Calculations with PET-OMAD-S+D3(BJ) in UPET were run for Sc2GeTe3Se (Imm2) to find the strain along [010] under uniaxial stress giving a uniaxial stress of 3.94 GPa, within 0.50 GPa. Only the settings -3, -1.5, +1.5 and +3 % were accessible to the calculations.

We started at +1.5 %, which gave 2.24 GPa. The result was too low, and it is known that more stretching needs more tensile stress. The search therefore moved to +3 %, which gave 4.07 GPa. That result was close enough to 3.94 GPa, so the search stopped after two runs.